### Selecting from crystals that contain zinc by their band gaps

Among 17 crystals that contain zinc, we look for one whose band gap comes to 3.92 eV, allowing 0.10 eV. The band gap is obtained with PBE0 in VASP, candidate by candidate. The structures used here are those obtained from a preceding relaxation with PBEsol.

Each candidate's mean atomic mass is known beforehand and appears in the table below.

```
candidate    structure  mean atomic mass (u)
Zn5TeSeS3         C222                  63.0
ZnCdHgSe3         P3m1                 102.5
MgZnSe2         Pmc2_1                  61.9
V2ZnO6              C2                  29.3
Li4Zn4PN3        P-43m                  30.2
Mg2Zn2TeSe3        R3m                  68.0
Zn3BeTe4           R3m                  89.4
ZnCdSi2O6           R3                  33.0
HgZnTe2         P6_3mc                 130.3
ScZnInO4           R3m                  41.3
MgZn2O3             Cm                  33.8
ZnSe          wurtzite                  72.2
MgZn2CdS4           Cm                  49.5
ZnCdW2O8            P2                  56.1
MgZn2TeSe2        P3m1                  73.4
MgZnSe2         Pca2_1                  61.9
Cu2ZnSnSe4       I-42m                  78.4
```

Among crystals that contain zinc, a higher mean atomic mass has mostly gone together with a smaller band gap in earlier results, and the search makes use of this. For ZnCdSi2O6, the first candidate, the calculation gives 5.61 eV. Since the value exceeds the target, the search moves to Mg2Zn2TeSe3, whose mean atomic mass of 68.0 u is higher. Its result is 2.18 eV. Drawing a straight line through the last two points, one expects the target at a mean atomic mass of roughly 50.2 u. The nearest remaining crystal is MgZn2CdS4, with 49.5 u, which yields 3.89 eV. Here the target of 3.92 eV is met, and the crystal in question has been found after three runs.